## PbI2 (P6_3mc): solving for the number of layers that yields a given band gap

At what number of layers does PbI2 (P6_3mc) reach a band gap of 2.272 eV, to within 0.010 eV? To find out, we run LDA calculations in Quantum ESPRESSO 7.5 at several settings. Before these calculations, the crystal structures had been relaxed with r2SCAN+D3(BJ). The settings available for a run are 1, 2, 3 and 4 layers, and nothing in between.

Running at 4 layers first, we obtain 2.139 eV. With the first run at the end of the range already too low, every remaining candidate lies on one side. The workflow picks 2 layers and obtains 2.274 eV. Since the value is within the tolerance, the workflow stops at this point.